Finding a given formation energy among crystals that contain vanadium

Among 13 crystals that contain vanadium, the aim is one with a formation energy of -0.55 eV/atom, within 0.03 eV/atom. Candidates are calculated one after another with PBE+D3(BJ) in VASP.

Earlier calculations already give the volume per atom of every candidate. They are listed below.

```
candidate          volume per atom (Å³)
VPtTe2Se2 (P2/m)                   22.4
VSbSe4 (P3m1)                      22.7
V2Mo2Se3S5 (P3m1)                  17.8
Hf3V2Se8S2 (P3m1)                  21.6
VWMo2S8 (Pm)                       17.1
VSe2 (P6_3/mmc)                    19.2
ScVSe2O2 (P-6m2)                   14.7
TiVMo2Te8 (Pm)                     24.0
HfVPtSe6 (P3m1)                    21.4
VWS4 (Cm)                          16.7
V2Te2SeS (P3m1)                    20.4
TiVTe2S2 (P3m1)                    21.0
VTeSe (P-6m2)                      21.3
```

The choice of candidates rests on earlier results for crystals that contain vanadium: those with a larger volume per atom mostly have a higher formation energy. TiVMo2Te8 comes first. The calculation gives -0.34 eV/atom. The value is too high, so a smaller volume per atom is needed. VPtTe2Se2, at 22.4 Å³, gives -0.34 eV/atom. Since the value is too high, the next choice is V2Te2SeS, whose volume per atom is smaller at 20.4 Å³. The result is -0.53 eV/atom. So this crystal is the one that was wanted, and no further candidates need to be checked.